## Adjusting thickness of a film with (010) faces to reach a set electron affinity for Zn4TeSeS2 (Cm)

For Zn4TeSeS2 (Cm), the thickness of a film with (010) faces that gives an electron affinity of 3.246 eV, within 0.030 eV, is sought here with PBE in GPAW 26.7.0. Calculations can be carried out only at the following settings: 4, 6.1, 8.1 and 10.1 Å.

The first run, at 6.1 Å, gives 3.647 eV.

To find the direction, a second run is made at 4 Å, because the first value is too high. The result is 3.256 eV.

This is within the tolerance of the target, and the search ends.